Finding a target lattice parameter a among crystals of the CsCl type

Among 12 crystals of the CsCl type, I searched for one with a lattice parameter a within 0.020 Å of 2.997 Å, calculating the candidates one at a time with SevenNet-0 in SevenNet 0.13.0.

For all candidates, the mean atomic mass was known beforehand. It is listed here.

| candidate | mean atomic mass (u) |
|---|---|
| AlCu | 45.3 |
| TiRu | 74.5 |
| LaIn | 126.9 |
| LuIr | 183.6 |
| FeRh | 79.4 |
| WMo | 139.9 |
| ScAg | 76.4 |
| ZnCu | 64.5 |
| HfRu | 139.8 |
| ZrRu | 96.1 |
| AlPd | 66.7 |
| HfPt | 186.8 |

Among crystals of the CsCl type, earlier results show that those with a higher mean atomic mass mostly have a larger lattice parameter a. I used this to guide the choice. For the first candidate, ScAg, the lattice parameter a is 3.446 Å. Too high, so I looked for a lower mean atomic mass and took AlCu (45.3 u). The result is 2.986 Å. This is the crystal sought, with a value that matches 2.997 Å within the tolerance.